Finding the biaxial strain in the (110) plane that gives TiRu (CsCl type) a target in-plane stress

For TiRu (CsCl type), we look for the biaxial strain in the (110) plane at which the in-plane stress comes to 3.191 GPa within 0.600 GPa. All runs use r2SCAN and are done in the unnamed code. Runs can be done at -1.6, -0.8, +0.8 and +1.6 %, but not at any setting in between or beyond.

Our starting point is -1.6 %, which gives -7.048 GPa.

Physics helps here: more stretching needs more tensile stress. As the current value is too low, we move to +0.8 %. The result is 3.064 GPa. This lies within the tolerance, and we stop here after two runs.